## A prescribed pressure for CsPbBr3 (cubic perovskite) and the isotropic strain required to reach it

The following question is considered: at which isotropic strain is a pressure of 0.92 GPa obtained for CsPbBr3 (cubic perovskite), within 0.10 GPa? It is answered by calculations with PBEsol in the unnamed plane-wave code. The settings open to calculation are restricted to -3, -2.4, -1.8, -1.2 and -0.6 %.

The starting point is -2.4 %, for which 1.87 GPa is found. The value obtained so far is too high. Since compressing the lattice raises the pressure, the next run is made at -1.8 %, which gives 1.34 GPa.

A straight line through the last two runs reaches the target at about -1.32 %. The nearest available setting is -1.2 %, which gives 0.85 GPa. This is within the tolerance, and the search ends.